For MnNiSi (P6_3/mmc), the pressure that gives a magnetocrystalline anisotropy per volume of 0.517 MJ/m³ within 0.006 MJ/m³ is determined with LDA, using the unnamed plane-wave code. No settings other than 0, 1.5, 3 and 6 GPa can be used for runs.

The first run, at 0 GPa, gives 0.398 MJ/m³.

The first run was made at one end of the available settings, and its value was too low. Only settings on one side remain, so 3 GPa was run next. It gave 0.472 MJ/m³.

From a straight line through the two most recent results, the target is expected near 4.8 GPa. At 6 GPa, the closest available setting, 0.517 MJ/m³ is obtained.

With this, 0.517 MJ/m³ is reached within the tolerance, and no further setting is tried.